Finding the share of In replaced by Al that gives In3AsP2 (Cm) the wanted Debye temperature

For In3AsP2 (Cm), we look for the share of In replaced by Al at which the Debye temperature comes to 418.64 K, allowing 10.00 K either way. We use PET-MAD-S 1.6+D3(BJ) in UPET for each calculation. One practical point before we go on: calculations can be done only at 0, 33.3, 50, 83.3 and 100 %.

Our first run is at 0 %. It gives 265.97 K. Here is what we know so far: the first run used the end of the range, and its value is too low. The remaining settings all lie on one side of it. Trying 50 % next, we get 341.43 K. The last step went the right way but not far enough, so we go further, to 83.3 %. This gives 420.23 K. This result is within the tolerance, and we are done after three runs. Between the runs, the value should pass 418.64 K at about 82.6 %, if we interpolate.